Finding a crystal with a chosen band gap among crystals that contain niobium

Which of 12 crystals that contain niobium has a band gap of 1.740 eV, within 0.100 eV? I calculate the band gap candidate by candidate with revTPSS in VASP 6.6.1.

For each candidate the formation energy is available from earlier calculations and is listed here.

| candidate | formation energy (eV/atom) |
|---|---|
| Sr2LaNbO6 (I4/m) | -2.93 |
| NbCd2SbAs4 (Pmm2) | 0.14 |
| Sr2NbSbO6 (I4/m) | -2.40 |
| NbRe2 (I4/mmm) | 0.02 |
| NbAlPb2O6 (Fm-3m) | -2.16 |
| Rb2TaNbO6 (Fm-3m) | -2.49 |
| NbMo2 (I4/mmm) | -0.10 |
| NbW2 (I4/mmm) | -0.04 |
| NbMoN2 (P-3m1) | -0.71 |
| Li2NbVO6 (Fm-3m) | -2.13 |
| Sr2ScNbO6 (I4/m) | -3.10 |
| Nb4Fe4SbAs3 (P-43m) | -0.42 |

For crystals that contain niobium, earlier results show the formation energy and the band gap mostly moving in opposite directions: a higher formation energy, a smaller band gap. I choose the candidates with this in mind.

I start with Sr2LaNbO6. Its band gap comes out as 3.034 eV.

The last value is too high. I continue with Li2NbVO6, whose formation energy of -2.13 eV/atom is higher, and get 0.613 eV.

A straight line through the last two results puts the target at a formation energy of about -2.50 eV/atom. Among the remaining candidates, Rb2TaNbO6 comes nearest (-2.49 eV/atom). It gives 1.750 eV.

This is the crystal sought. The search is complete.